The task is to find which of 11 films with (11-20) faces has a surface energy of 0.89 J/m², within 0.08 J/m². The surface energy is calculated for one candidate at a time with PET-OMat-S in UPET 0.3.1. Earlier calculations provide the mean nearest-neighbour distance for every candidate, as given in the following table.

| candidate | crystal structure | film | mean nearest-neighbour distance (Å) |
|---|---|---|---|
| Sc3AlN4(11-20) | R-3m | 4.7 Å | 2.072 |
| PtRu(11-20) | WC type | 8.2 Å | 2.604 |
| Ga3AlAs4(11-20) | P3m1 | 8.0 Å | 2.457 |
| Pb5TeSe4(11-20) | R-3m | 6.5 Å | 2.887 |
| HfVN2(11-20) | P-6m2 | 7.1 Å | 2.009 |
| WN(11-20) | WC type | 10.0 Å | 2.156 |
| InPdSn2(11-20) | P-3m1 | 4.5 Å | 2.728 |
| LiNbS2(11-20) | P6_3/mmc | 6.7 Å | 2.424 |
| MgZnO2(11-20) | R-3m | 4.6 Å | 2.038 |
| ScVC2(11-20) | R-3m | 4.6 Å | 2.055 |
| Al5As4P(11-20) | R3m | 8.0 Å | 2.423 |

Among films with (11-20) faces, a larger mean nearest-neighbour distance has in earlier results mostly gone with a lower surface energy, and the selection is made accordingly. The first calculation, for Sc3AlN4(11-20), yielded 2.80 J/m². Too high. Following the rule of thumb, InPdSn2(11-20) was chosen next for its larger mean nearest-neighbour distance of 2.728 Å, and it gave 0.51 J/m². A linear estimate from the last two results placed the target at a mean nearest-neighbour distance of about 2.619 Å. The nearest candidate left was PtRu(11-20) (2.604 Å), which gave 2.33 J/m². The search ends here without a match. On the results so far and the rule that guided the search, the wanted crystal should have a mean nearest-neighbour distance between 2.604 Å and 2.728 Å, yet none of the untried candidates falls in that range. The closest result was that of InPdSn2(11-20), at 0.51 J/m².